The strain along [100] under uniaxial stress at which the volume per atom of VAlAs2I2 (Amm2) reaches 24.39 Å³, within 0.07 Å³, is sought by calculations with PBE+D3(BJ) in VASP. No settings other than -3, -1.5, 0, +1.5 and +3 % were considered in the runs.

The search is started at 0 %, which gives 25.10 Å³. The result is too high, and stretching a crystal usually gives it more volume. The next setting is therefore -1.5 %, for which 24.74 Å³ is obtained.

Linear estimation from the last two results gives about -3.0 %. At -3 %, the nearest setting available, 24.39 Å³ is obtained. This is within the tolerance, and the search is ended.